## The elastic constant C44 of crystals with the half-Heusler structure and a search for a target value

Among 9 crystals with the half-Heusler structure, I look for one with an elastic constant C44 of 24.5 GPa, allowing 2.0 GPa either way. Each candidate is calculated separately with LDA in ABINIT.

The table shows the mean nearest-neighbour distance of the candidates, taken from earlier calculations.

```
candidate  mean nearest-neighbour distance (Å)
LiZnAs                                  2.5091
ZrCoP                                   2.4241
LiAgS                                   2.5206
NbFeBi                                  2.5834
LiZnP                                   2.4234
LiZnN                                   2.0716
ZrCoAs                                  2.4776
LiCdBi                                  2.9045
NbFeAs                                  2.4216
```

Earlier results for crystals with the half-Heusler structure show that those with a larger mean nearest-neighbour distance mostly have a lower elastic constant C44. I use this to guide my choice. The first candidate is LiZnAs. Its elastic constant C44 comes out as 54.4 GPa. Too high, so the next candidate should have a larger mean nearest-neighbour distance. I pick NbFeBi, with 2.5834 Å, which gives 44.1 GPa. Since the value is too high, I choose a crystal with a larger mean nearest-neighbour distance, namely LiCdBi at 2.9045 Å. Its result is 23.4 GPa. This candidate is the one I wanted, found after three runs.